Target: volume per atom of 46.40 Å³ ± 1.00 Å³ among 11 crystals that contain potassium. Candidates are calculated one by one with PBE in the unnamed plane-wave code.

The mean atomic mass is already known for every candidate:

| candidate | structure | mean atomic mass (u) |
|---|---|---|
| KRu | R-3m | 70 |
| KI | wurtzite | 83 |
| KI | P2_13 | 83 |
| KI2 | P6/mmm | 98 |
| K2PtC2 | P-3m1 | 59 |
| K4SBr2 | I4/mmm | 50 |
| KCdCO3F | P-6c2 | 33 |
| K3TaO3 | Cmcm | 49 |
| KF | P-1 | 29 |
| KHf2O2 | P6/mmm | 86 |
| K2NaBCl6 | P4/mmm | 32 |

The choice of candidates follows a trend seen earlier for crystals that contain potassium. Those with a higher mean atomic mass mostly have a larger volume per atom.

The search starts at K2PtC2, which gives a volume per atom of 24.57 Å³. Too low, so a crystal with a higher mean atomic mass is next: KI2 (mean atomic mass 98 u). It gives 45.92 Å³. That is within the tolerance around the target of 46.40 Å³, so this crystal is the answer. The search took two runs.